## Finding the share of Sn replaced by Ge that gives Sn2SeS3 (C2) a target lattice parameter c

Using r2SCAN in the unnamed code, we looked for the share of Sn replaced by Ge at which the lattice parameter c of Sn2SeS3 (C2) equals 6.3654 Å to within 0.0200 Å. Runs are only possible at the following settings: 0, 25, 50, 75 and 100 %.

At 0 %, the first calculation yields 6.5109 Å. The first run used the setting at the very end of the range, and its result came out too high. That leaves only the settings on one side of it, so the next run used 50 %, which gave 6.2714 Å. Fitting a straight line through the two most recent results gives about 30 %, and the nearest setting, 25 %, yields 6.3786 Å. That is close enough to the target of 6.3654 Å, and no further runs are needed.